To find a crystal among 10 crystals that contain titanium whose bulk modulus equals 91.18 GPa within 5.00 GPa, we calculated the bulk modulus candidate by candidate using PET-MAD-S 1.6 in UPET 0.3.1.

The following table gives, for each candidate, the formation energy known from earlier calculations.

```
candidate   structure  formation energy (eV/atom)
TiTaAl4          Amm2                      -0.387
Hf2Ti2CN3          Cm                      -1.769
TiAl2Rh         P-6m2                      -0.539
TiWSi2           Pmm2                      -0.248
TiTa3C3           R3m                      -0.795
Ti4TaC2N3         R3m                      -1.518
Ti2Al12WMo     I4/mmm                      -0.363
Zr2TiAl        P4/mmm                      -0.189
TiNbGeC           R3m                      -0.717
HfTi2CN2         Imm2                      -1.703
```

Earlier results for crystals that contain titanium show that those with a higher formation energy mostly have a lower bulk modulus, and this trend guided the choice among the candidates.

The first candidate, TiAl2Rh, gives a bulk modulus of 124.57 GPa. The value exceeds the target, and we therefore selected Zr2TiAl, whose formation energy of -0.189 eV/atom is higher. Its calculation gives 92.84 GPa. Its value matches the target of 91.18 GPa within the tolerance, so this is the crystal that was sought.